For Ba2AgIO6 (Fm-3m), we look for the pressure at which the density equals 6.933 g/cm³ to within 0.030 g/cm³. Each run uses PBEsol in VASP. Only the settings 0, 3, 6, 9 and 12 GPa can be computed, and the search is restricted to them.

A first run at 9 GPa yields 7.241 g/cm³.

The current result is too high, and pressure raises the density. The search accordingly continues with 3 GPa and obtains 6.925 g/cm³.

That meets the target of 6.933 g/cm³ within the tolerance. The search ends after two runs.

Exactly 6.933 g/cm³ would occur at about 3.15 GPa, interpolated between the runs.